At which pressure does the volume per atom of Nb4VSe8 (P6_3/mmc) reach 19.704 Å³, within 0.080 Å³? This is answered here by calculations with PBEsol in the unnamed code. The data set covers the settings 0, 2, 4 and 8 GPa and no others.

The search starts at 4 GPa, and the value there is 18.833 Å³.

Because pressure lowers the volume per atom, a result that is too low tells us which side to search on. The next run uses 2 GPa and gives 19.241 Å³.

Drawing a straight line through the last two points gives about -0.3 GPa for the target. The nearest setting we can use is 0 GPa. It gives 19.710 Å³.

This is within the tolerance, so the search ends here.

Each run mentioned above appears in the table below, listed in the order of execution.

\begin{tabular}{lr}
\hline
pressure (GPa) & volume per atom (Å³) \\
\hline
4 & 18.833 \\
2 & 19.241 \\
0 & 19.710 \\
\hline
\end{tabular}